### Target band gap among crystals of three elements

To identify which of 13 crystals of three elements has a band gap of 1.850 eV, within 0.200 eV, candidates are calculated singly with HSE06@PBE in GPAW 26.7.0. Prior to these calculations, the structures were relaxed with PBEsol.

Known values of mean atomic mass for all candidates are given below.

| candidate | mean atomic mass (u) |
|---|---|
| Ge3SnTe4 (Cm) | 105.9 |
| LiTaF6 (R-3) | 37.7 |
| ZnCd7Te8 (P3m1) | 117.1 |
| RbInSe2 (R-3m) | 89.6 |
| Na2IF (P4/mmm) | 48.0 |
| TaBiO4 (P-4m2) | 75.7 |
| Mg3Te2S (P3m1) | 60.0 |
| SrCO3 (R-3c) | 29.5 |
| GaInF6 (R-3) | 37.3 |
| YAl3N4 (Pm) | 28.2 |
| Si7GeC8 (P3m1) | 22.8 |
| Y2AsN (P3m1) | 66.7 |
| Sr3TeO2 (P-3m1) | 70.4 |

Among crystals of three elements, those with a higher mean atomic mass have mostly had a smaller band gap in earlier results, and the search uses this as a guide.

1. Candidate 1 is Sr3TeO2, and the result is 1.131 eV.
2. With the result too low, the search turns to a lower mean atomic mass. Y2AsN, with 66.7 u, gives 1.849 eV.

The result agrees with the target of 1.850 eV within the tolerance. The search ends with this crystal.